Which of 13 crystals of space group C2/m has a formation energy of −1.6231 eV/atom, within 0.0900 eV/atom? To answer this, PET-MAD-S 1.6+D3(BJ) calculations are run in UPET 0.3.1 on one candidate after another.

For all candidates the mean atomic mass is available in advance, as shown below.

| candidate | mean atomic mass (u) |
|---|---|
| AgBiCl4 | 76.4 |
| Sc5In2N7 | 39.5 |
| Y6AlGaN8 | 46.4 |
| Bi2TeSe2 | 140.7 |
| Sb4Te3Se3 | 110.7 |
| Sc4AlN5 | 27.7 |
| Ti3Br2Cl4F6 | 37.3 |
| Hf2TiS6 | 66.4 |
| Ti3Br4Cl2F6 | 43.2 |
| CdHgCl4 | 75.8 |
| Sc4GaN5 | 32.0 |
| YScN2 | 40.5 |
| TiSn4S10 | 56.2 |

Among crystals of space group C2/m, earlier results show that those with a higher mean atomic mass mostly also have a higher formation energy. This trend guided the choice of candidates.

As a starting point, TiSn4S10 is calculated, giving a formation energy of −0.7828 eV/atom. With the result too high, Sc4AlN5 is chosen next for its lower mean atomic mass of 27.7 u. It gives −2.1049 eV/atom. A linear estimate from the two most recent results places the target near a mean atomic mass of 38.1 u. Among the crystals left, Ti3Br2Cl4F6, with 37.3 u, is closest and yields −2.6647 eV/atom. Against the rule of thumb, Ti3Br2Cl4F6 lies further from the target than the previous candidate. Evidently the mean atomic mass is not all that counts, and further candidates are considered. With the result too low, Y6AlGaN8 is chosen next for its higher mean atomic mass of 46.4 u. It gives −1.6746 eV/atom. With this result the search is complete: this crystal is the one that was looked for, and it took four runs to find it.